### Choosing the share of Se replaced by Te that gives BeSe (zinc blende) a wanted density

The question is at which share of Se replaced by Te the density of BeSe (zinc blende) reaches 5.21 g/cm³, within 0.04 g/cm³. Calculations with LDA in GPAW answer it. Calculations are available only at 0, 16.7, 50, 83.3 and 100 %.

The first run is at 0 %. It gives 4.44 g/cm³. The first run was made at a setting at one end of the range, and its value was too low, so only settings on one side remain. The next run therefore uses 50 %, which gives 4.95 g/cm³. The last two runs define a straight line. That line meets the target at about 75 %. The next run is at the nearest available setting, 83.3 %, and gives 5.20 g/cm³. This value is close enough to 5.21 g/cm³. The search ends after three runs.